## Dependence of the change in volume per atom of PtSiSnC (P3m1) on pressure

At which pressure does the change in volume per atom of PtSiSnC (P3m1) equal −3.42 %, within 0.40 %? The question is answered by PBE calculations in the unnamed code. The admissible settings for a run are limited to 3, 6, 9 and 12 GPa.

The first run, at 12 GPa, gives −8.57 %. The value from the first run was too low, and that run already used an extreme setting. So the search can only go one way. 6 GPa comes next and gives −4.83 %. Drawing a straight line through the two latest results gives about 3.7 GPa for the target. The run is made at 3 GPa, the nearest available setting, and yields −2.60 %. The search ended without a matching setting. The results for 3 GPa and 6 GPa, adjacent among the available settings, bracket the target of −3.42 %, yet both lie outside the tolerance. The nearest result, −2.60 %, belongs to 3 GPa, and a straight line between the two results reaches the target at approximately 4.1 GPa.